# Adjustment of pressure toward a set density for Al2SbP (P4/mmm)

The target was a density of 4.485 g/cm³ for Al2SbP (P4/mmm), within 0.010 g/cm³, reached by varying the pressure. The calculations used r2SCAN+D3(BJ) in VASP. Runs were possible only at 0, 1.5, 3 and 6 GPa.

The first run, at 0 GPa, gave 4.367 g/cm³. The last value came out too low. As pressure raises the density, the appropriate side was clear, and 3 GPa produced 4.514 g/cm³. With the target between the values at 0 GPa and 3 GPa, the next setting was 1.5 GPa. It returned 4.443 g/cm³. No setting met the tolerance. The target of 4.485 g/cm³ lay between the results for 1.5 GPa and 3 GPa, two neighbouring settings, but neither result came within the tolerance. The closest was 3 GPa, at 4.514 g/cm³. A linear interpolation between the two results reached the target at about 2.4 GPa.